The aim is to identify, from 11 crystals that contain aluminium, a crystal whose shear modulus equals 99 GPa with a tolerance of 3 GPa. Candidates are calculated one after another with PET-OMat-S in UPET.

The formation energy of each candidate, known from earlier calculations, is listed below.

| candidate | structure | formation energy (eV/atom) |
|---|---|---|
| ScAlIn2N4 | Fmmm | −0.55 |
| AlGa7Pt4 | Amm2 | −0.62 |
| Ti2Al6CuPt3 | Cmmm | −0.68 |
| Al4CoNi2Ir | Pmmm | −0.70 |
| Al3Ga2InAsP5 | Cm | −0.45 |
| Al2Ga3As4P | Cm | −0.41 |
| Hf4AlGeC2 | P-6m2 | −0.79 |
| Al3BAs4 | P-43m | −0.24 |
| LaY3Al8 | C2/m | −0.53 |
| AlGa4As5 | I-4 | −0.36 |
| Al2NiAgSn2 | P-6m2 | 0.08 |

The choice of candidates is guided by the observation, from earlier results for crystals that contain aluminium, that a higher formation energy tends to coincide with a lower shear modulus.

1. The first candidate, AlGa4As5, gives a shear modulus of 39 GPa.
2. Since the result lies below the target, the next candidate should have a lower formation energy. The choice is Al4CoNi2Ir (−0.70 eV/atom), giving 76 GPa.
3. With the value too low, a lower formation energy is sought, and Hf4AlGeC2 (−0.79 eV/atom) is selected. It returns 97 GPa.

As this matches the target within the tolerance, the crystal sought has been found and the search terminates.